Search among 8 crystals of three elements for a volume per atom of 18.8 Å³, within 0.5 Å³. Each candidate is calculated separately with PBE, using VASP 6.6.1.

The table below gives the known mean atomic mass of each candidate.

```
candidate   structure  mean atomic mass (u)
CaSbI            Fmmm                  96.2
Ni3RuSn4           R3                  94.0
Mn4Al13Si4      F-43m                  32.5
ZnCuS2           P3m1                  48.3
Tb2CoS4        spinel                  72.1
MnZnO2       I4_1/amd                  38.1
Nd2Co19Si3       C2/m                  62.2
Al5BN6             P1                  19.1
```

In earlier results for crystals of three elements, the mean atomic mass and the volume per atom mostly rise together: a higher mean atomic mass, a larger volume per atom. This trend guides the search among the candidates. The search begins with Mn4Al13Si4, which gives 15.0 Å³. The last result is too low, so the next candidate has a higher mean atomic mass: ZnCuS2, with 48.3 u. It gives 19.0 Å³. The result is within the tolerance, so this is the crystal that was looked for.